Which of 15 crystals of space group I4/mmm has a volume per atom of 15.597 Å³, within 0.400 Å³? We calculate the volume per atom for one candidate at a time, with PET-OMAD-S in UPET 0.3.1.

This table lists the known mean atomic mass of each candidate.

| candidate | mean atomic mass (u) |
|---|---|
| Sr2Bi | 128.07 |
| Sr3V2O7 | 39.73 |
| TaAs2 | 110.26 |
| Ta2CuRu | 131.63 |
| ScCo2Si2 | 43.80 |
| CaN2 | 22.70 |
| Sc3InN4 | 38.21 |
| Sr2TiBr2N2 | 58.70 |
| Al3GaP2N2 | 30.08 |
| InAu3 | 176.43 |
| BaIr2P2 | 116.74 |
| BaRu2As2 | 97.86 |
| Al2Si | 27.35 |
| LaOs2Si2 | 115.11 |
| CaC2 | 21.37 |

We can use a trend from earlier results: in crystals of space group I4/mmm, a higher mean atomic mass usually comes with a larger volume per atom. The first candidate is BaRu2As2, with a volume per atom of 20.815 Å³. To come down, we choose Sr2TiBr2N2, whose mean atomic mass is lower, at 58.70 u. Its result is 19.632 Å³. That is too high, so the next crystal should have a lower mean atomic mass: Al2Si, with 27.35 u. It gives 15.345 Å³. That matches 15.597 Å³ closely enough, and we have found our crystal.